Screening crystals that contain gallium for a target Drude plasma energy

This brief records a search among 10 crystals that contain gallium for a Drude plasma energy of 6.30 eV (tolerance 0.09 eV). Each candidate is calculated in turn with the unnamed code at the PBEsol level. The Fermi velocity of each candidate is known from earlier calculations and is listed below.

| candidate | mean Fermi velocity (×10⁵ m/s) |
|---|---|
| Ti2GaMo (P4/mmm) | 3.66 |
| TiGa3 (P4/mmm) | 4.58 |
| GaAlSb2 (C222) | 10.41 |
| GaAgPtRu (F-43m) | 3.36 |
| Ti2GaN (R3m) | 3.40 |
| Ga2CoCu (Heusler) | 5.71 |
| AlGaCo2 (P4/mmm) | 2.43 |
| TiGa (CsCl type) | 2.62 |
| Ta2GaC (R3m) | 5.44 |
| Ga2CuIr (P4/mmm) | 4.46 |

Earlier results for crystals that contain gallium show that those with a higher Fermi velocity mostly also have a higher Drude plasma energy. This relation guides the choice of the next candidate.

The search starts with AlGaCo2, and the result is 4.06 eV.

The last value being too low, Ga2CoCu follows, with a higher Fermi velocity of 5.71 ×10⁵ m/s. It returns 6.32 eV.

This is the crystal that was sought, and the search ends here.